Using HSE06@PBE in GPAW, we searched for the biaxial strain in the (111) plane giving a band gap of 6.7 eV for MgO (rock salt), to within 0.1 eV. The structures had been relaxed beforehand with PBEsol. Runs were possible only at -1, 0, +1 and +2 %.

A first run at 0 % gave 6.5 eV. As the value was too low and the direction unclear, we made a second run at +1 %. The result was 6.3 eV.

A straight line through the last two runs reached the target at about -1.0 %. The nearest available setting was -1 %, which gave 6.7 eV. It was within the tolerance, so the search stopped there.